Tuning the volume per atom of PtMo (WC type) by biaxial strain in the (0001) plane

The aim is the biaxial strain in the (0001) plane that brings the volume per atom of PtMo (WC type) to 15.12 Å³ within 0.03 Å³. The calculations use PET-OMat-S in UPET 0.3.1. Calculations are available only at -3, -2, -1 and 0 %.

The calculation at 0 %, the starting point, gives 15.48 Å³. It is known that stretching a crystal usually gives it more volume. As the result was too high, the search moved to −2 % and obtained 15.13 Å³. This result lies within the tolerance, which ends the search after two runs.